Finding the share of Si replaced by C at which Si3Ge4Sn3 (Cm) reaches a given volume per atom

We want to find the share of Si replaced by C that brings the volume per atom of Si3Ge4Sn3 (Cm) to 20.7 Å³, with a tolerance of 0.4 Å³, using MACE-MPA-0 calculations in MACE. Only the settings 0, 33.3, 66.7 and 100 % are open to calculation, so the search proceeds over this list alone.

At 0 %, the starting point, the result is 25.6 Å³. The first run sat at the very edge of the available settings, and its value came out too high. That leaves only one direction in which to move, so the next run uses 66.7 %. The result is 20.9 Å³. Since this is close enough to the target of 20.7 Å³, no further runs are needed.